This search asks at which pressure the Drude plasma energy of Mo (bcc) reaches 9.414 eV, within 0.020 eV. LDA calculations in VASP 6.6.1 answer it. The data set contains runs at 0, 2.5, 5, 7.5 and 10 GPa only.

The search begins at 7.5 GPa, which gives 9.358 eV.

Too low, but one run leaves the direction unknown. We therefore run at 5 GPa, which yields 9.268 eV.

From a linear estimate through the last two points, the target lies near 9.1 GPa. We take 10 GPa, the nearest setting, and get 9.447 eV.

Between 7.5 GPa and 10 GPa the result passes the target of 9.414 eV, but both values stay outside the tolerance and no further setting is available. The best result is 9.447 eV, at 10 GPa. A straight line through the two results reaches the target at about 9.1 GPa.